## Matching a required maximum zone-centre phonon frequency without LO shift within crystals of two elements

The task is to find, among 9 crystals of two elements, one whose maximum zone-centre phonon frequency without LO shift is 103.23 cm⁻¹ within 20.00 cm⁻¹. The maximum zone-centre phonon frequency without LO shift comes from revPBE calculations in VASP 6.6.1, run for one candidate at a time.

Earlier calculations already provide the volume per atom of all candidates:

```
candidate         volume per atom (Å³)
MgB2 (P6/mmm)                    9.768
Si3Ge (P3m1)                    21.514
LaAs (rock salt)                30.233
AlN (wurtzite)                  10.762
AlB2 (P6/mmm)                    8.689
NbGe2 (I4/mmm)                  16.760
Pt2Si (I4/mmm)                  15.966
SiC (wurtzite)                  10.595
ZrB2 (P6/mmm)                   10.403
```

For crystals of two elements, earlier results link a larger volume per atom to a lower maximum zone-centre phonon frequency without LO shift in most cases. This is used to pick the next candidate.

I started with NbGe2 and got a maximum zone-centre phonon frequency without LO shift of 209.76 cm⁻¹. The last result lies above the target. Going to a larger volume per atom, the choice is Si3Ge with 21.514 Å³, giving 476.17 cm⁻¹. This run on Si3Ge did not follow the expected trend, so the volume per atom is not the only thing that counts. The search continues. To bring the value down, the next candidate has a larger volume per atom: LaAs (30.233 Å³). The result is 115.86 cm⁻¹. With this result inside the tolerance, the search is complete after three runs.